## Finding the biaxial strain in the (001) plane that gives Cu3AgBr4 (P-43m) a target in-plane stress

The target here is an in-plane stress of 0.54 GPa for Cu3AgBr4 (P-43m), accepted within 0.05 GPa. Runs at different values of the biaxial strain in the (001) plane are calculated with PBE in GPAW until one meets it. The set of settings for which runs can be carried out is fixed to -2, -1, +1 and +2 %.

The starting point is +1 %, and the result there is 0.26 GPa.

So far the value is too low. It is known that more stretching needs more tensile stress, and this points to +2 % as the next setting. The run there returns 0.51 GPa.

With this result inside the tolerance, the workflow stops, having used two runs in total.